The question is at which shear strain between [1-100] and [11-20] the band gap of GeTe (R3m) reaches 0.575 eV, within 0.020 eV. We answer it with r2SCAN calculations in VASP 6.6.1. Any run has to use one of 0, +1.5, +3 and +4.5 %. Settings in between are not available.

The first run, at +4.5 %, gives 0.169 eV. The first run used a setting at the end of the range. Its result was too low. Only settings on one side remain. The next run uses +1.5 %. It gives 0.447 eV. The linear estimate from the last two runs is about +0.1 %. The nearest setting we can use is 0 %: 0.582 eV. The result matches 0.575 eV within the tolerance, which ends the search after three runs.